Finding the share of Mo replaced by Ti that gives Mo (bcc) the wanted density of states near the Fermi level

I searched for the share of Mo replaced by Ti that gave Mo (bcc) a density of states near the Fermi level of 1.8 states/eV per atom within 0.1 states/eV per atom, calculating each setting with PBEsol in Quantum ESPRESSO. Runs were possible at 0, 25, 50, 75 and 100 % and at no other settings.

Starting at 75 %, I got 1.6 states/eV per atom.

Too low, and one point was not enough to know the direction. A second run at 100 % gave 2.2 states/eV per atom.

Neither 75 % nor 100 % gave a result within the tolerance, although these two neighbouring settings straddled 1.8 states/eV per atom. Interpolating linearly between them gave about 83 %. Of the two, 75 % came closest with 1.6 states/eV per atom.